**The lattice parameter c of LuScP2 (P4/mmm) as a function of share of P replaced by As**

We searched for the share of P replaced by As that brings the lattice parameter c of LuScP2 (P4/mmm) to 5.5115 Å within 0.0080 Å, calculating each setting with PBE in VASP. The available runs are restricted to 0, 25, 50, 75 and 100 %, and intermediate settings were not computed.

Starting at 0 %, we obtain 5.4317 Å. With the first run at an extreme setting giving too low a value, there was only one way to go, and 25 % was run next, giving 5.4837 Å. A straight line through the last two runs reaches the target at about 38 %. The nearest available setting is 50 %, which gives 5.5141 Å. With this the target of 5.5115 Å is met within the tolerance, and the search is complete.